Our goal is to find, among 13 crystals of space group P4/mmm, a crystal with a Debye temperature of 664.97 K, to within 20.00 K. The Debye temperature is calculated with r2SCAN in the unnamed plane-wave code, one candidate at a time. The table below lists the mean nearest-neighbour distance for each candidate, taken from earlier calculations.

| candidate | mean nearest-neighbour distance (Å) |
|---|---|
| HfVB2 | 2.2730 |
| Al5CuWMo | 2.6606 |
| Ti2RuMo | 2.6807 |
| HfV3N4 | 2.0270 |
| YCd4AsO4 | 2.3194 |
| NiAgIr2 | 2.6607 |
| ScAl2InN4 | 2.1465 |
| PtWMo2 | 2.7812 |
| TiTaCN | 2.1785 |
| TiNbC2 | 2.1978 |
| Sr2GaSbO6 | 2.0909 |
| Ti2AlRu | 2.6779 |
| TiMoC2 | 2.1579 |

Earlier results give a useful rule for crystals of space group P4/mmm: where the mean nearest-neighbour distance is larger, the Debye temperature is mostly lower. We let this guide the choice. First up is HfVB2, with a Debye temperature of 533.32 K. This is below the target. The next crystal is Sr2GaSbO6, whose mean nearest-neighbour distance of 2.0909 Å is smaller. It gives 588.03 K. As the result falls short of the target, HfV3N4, with a smaller mean nearest-neighbour distance of 2.0270 Å, is calculated next and gives 674.37 K. That settles it: this is the crystal we were looking for, found after three runs.